For CoNi2WO6 (R3) I look for the pressure that brings the lattice parameter c to 13.98 Å within 0.01 Å. The runs are PET-OMat-S calculations done in UPET. For this question I am restricted to runs at 0, 2, 4, 6 and 8 GPa.

A first calculation at 6 GPa yields 13.83 Å. With the value too low at this point, I use the fact that pressure usually shortens the lattice parameters. Accordingly I run 4 GPa next, which gives 13.90 Å.

Drawing a straight line through the two latest results, I expect the target at roughly 1.7 GPa. The nearest setting I can use is 2 GPa. It gives 13.98 Å. This result lies close enough to 13.98 Å, and the search ends after three runs.